Suppose we need the lattice parameter a of NaMgP (P6_3mc) to be 4.3266 Å, within 0.0200 Å. Calculations with MACE-MPA-0 in MACE tell us which share of P replaced by Sb achieves this. Calculations are available only at the following settings: 0, 25, 50, 75 and 100 %.

The first run, at 25 %, gives 4.4009 Å. The value is too high, and the direction to move is not yet known, so a second run follows at 50 %. It yields 4.5097 Å.

Following a straight line through the previous two results leads to about 8 %, so the next run is at 0 %. It gives 4.3176 Å. Since this agrees with 4.3266 Å within the tolerance, the search is complete after three runs.

To summarise the procedure, the runs are set out below in the order in which they were carried out.

```
share replaced (%),a (Å)
25,4.4009
50,4.5097
0,4.3176
```